**Using the pressure to bring the lattice parameter c of WS2 (P6_3/mmc) to a chosen value**

What we set out to find was the pressure that brought the lattice parameter c of WS2 (P6_3/mmc) to 11.8659 Å within 0.0300 Å, using rev-vdW-DF2 calculations in Quantum ESPRESSO. Only the settings 0, 2, 4 and 6 GPa are admissible for the calculations.

We started at 6 GPa and got 11.7045 Å. At this point the value was too low. We knew that pressure usually shortens the lattice parameters, so we moved to 2 GPa, which gave 12.0693 Å.

A straight line through the last two runs reached the target at about 4.2 GPa. The nearest setting available was 4 GPa, and it gave 11.8596 Å. That landed within the tolerance, which ended the search.

All of the runs from above are collected in the table below, first to last.

```json
[
  {"pressure (GPa)": 6, "c (Å)": 11.7045},
  {"pressure (GPa)": 2, "c (Å)": 12.0693},
  {"pressure (GPa)": 4, "c (Å)": 11.8596}
]
```